Searching among crystals that contain aluminium for a chosen maximum zone-centre phonon frequency without LO shift

We want a crystal with a maximum zone-centre phonon frequency without LO shift of 408.38 cm⁻¹, to within 10.00 cm⁻¹, from a list of 9 crystals that contain aluminium. The calculations, with PET-MAD-S 1.6+D3(BJ) in UPET 0.3.1, go one candidate at a time.

Here is the bulk modulus for each candidate, as found in earlier calculations.

```
candidate   structure  bulk modulus (GPa)
Al4GaAs5         Imm2                  70
Al5AsP4           R3m                  80
ScAlInN3           Cm                 158
AlGaIn2Sb4       Pmm2                  47
AlIn4Sb2P3        R3m                  58
Al4GaAsP4         R3m                  79
Al3SbAsP           Cm                  66
ScAl3B2N6          P1                 238
AlGa3In3P7        R3m                  74
```

Earlier results for crystals that contain aluminium show that those with a higher bulk modulus mostly have a higher maximum zone-centre phonon frequency without LO shift as well. This trend guides the choice among the candidates.

The calculation for AlGaIn2Sb4, the first candidate, gives 306.86 cm⁻¹.

The result is below the target. Turning to a crystal with a higher bulk modulus, we pick Al4GaAsP4 (79 GPa) and get 484.33 cm⁻¹.

A straight line through the last two results puts the target at a bulk modulus of about 65 GPa. Of the candidates left, Al3SbAsP comes nearest (66 GPa), and it gives 414.25 cm⁻¹.

The value now falls within the accepted range around the target, so this is the crystal the search was after.